Target volume per atom for WSe2 (P6_3/mmc): search over biaxial strain in the (0001) plane

For WSe2 (P6_3/mmc), the biaxial strain in the (0001) plane is varied until the volume per atom comes to 19.816 Å³ within 0.020 Å³. Runs use GPAW with PBE+D3(BJ). Runs are possible only at -0.5, 0, +0.5 and +1 %.

Run 1 at +0.5 %: 19.964 Å³. With the value too high, the search moves toward -0.5 % because stretching a crystal usually gives it more volume. That run gives 19.643 Å³. The linear estimate from the last two runs is about +0.04 %. The next run uses the nearest available setting, 0 %, and gives 19.803 Å³. This meets the target 19.816 Å³ within the tolerance. The search ends here, after three runs.